This report tracks a search for the biaxial strain in the (0001) plane that brings the mean nearest-neighbour distance of ScGe2SbTe5 (P3m1) to 2.9076 Å within 0.0020 Å, using rev-vdW-DF2 in VASP. Runs are possible only at -2.4, -1.2, 0, +1.2 and +2.4 %.

Starting at -1.2 % gives 2.9191 Å. The value so far is too high. Since stretching a crystal usually moves its atoms apart, the next run used -2.4 %, which gave 2.9071 Å. That lies within tolerance of the target of 2.9076 Å. The search ends after two runs.